A screen of films with (11-20) faces for a desired electron affinity

This section seeks, among 11 films with (11-20) faces, a crystal whose electron affinity equals 4.3 eV to within 0.1 eV, with each candidate calculated in turn using LDA as implemented in SIESTA. Earlier calculations have already provided the band gap for every candidate, and these values are collected below.

<table>
<tr><th>candidate</th><th>crystal structure</th><th>film</th><th>band gap (eV)</th></tr>
<tr><td>Al4PN3(11-20)</td><td>P3m1</td><td>4.9 Å</td><td>1.40</td></tr>
<tr><td>MgCdTe2(11-20)</td><td>P3m1</td><td>4.6 Å</td><td>2.78</td></tr>
<tr><td>NaBiF4(11-20)</td><td>R-3m</td><td>8.0 Å</td><td>3.97</td></tr>
<tr><td>In2SiS(11-20)</td><td>R3m</td><td>6.4 Å</td><td>0.28</td></tr>
<tr><td>Zn2CdSe3(11-20)</td><td>P3m1</td><td>8.1 Å</td><td>1.91</td></tr>
<tr><td>InAs(11-20)</td><td>wurtzite</td><td>8.6 Å</td><td>1.16</td></tr>
<tr><td>SrCdF4(11-20)</td><td>R-3m</td><td>5.9 Å</td><td>3.94</td></tr>
<tr><td>NaTlF2(11-20)</td><td>R-3m</td><td>5.2 Å</td><td>2.30</td></tr>
<tr><td>ZnSe(11-20)</td><td>wurtzite</td><td>7.9 Å</td><td>2.38</td></tr>
<tr><td>GeSnTeSe(11-20)</td><td>R3m</td><td>6.3 Å</td><td>0.43</td></tr>
<tr><td>AlGaInAs3(11-20)</td><td>P3m1</td><td>4.1 Å</td><td>1.69</td></tr>
</table>

Among films with (11-20) faces, a larger band gap has mostly gone together with a smaller electron affinity in earlier results, which provides a guide for the search. The first candidate is Al4PN3(11-20), and its electron affinity is calculated to be 3.8 eV. The result is too low, so a candidate with a smaller band gap is needed, and GeSnTeSe(11-20), at 0.43 eV, gives 4.3 eV. With this result, the crystal in question is identified as the one that was sought, after two runs in total.